What we set out to find was the share of Se replaced by S that brought the mean nearest-neighbour distance of TaCu3Se4 (P-43m) to 2.4481 Å within 0.0060 Å, using r2SCAN calculations in the unnamed code. Only the settings 0, 25, 50, 75 and 100 % are admissible for the calculations.

We opened with a run at 50 %. It returned 2.3506 Å. That was too low, and from one run we could not tell which way to move, so we ran a second one at 100 %. It gave 2.3247 Å.

That step went the wrong way, so we crossed to the other side and ran at 25 %. It gave 2.3637 Å. The direction was right, but we had not gone far enough. We continued to 0 %, which came out at 2.4454 Å. That landed within the tolerance, which ended the search.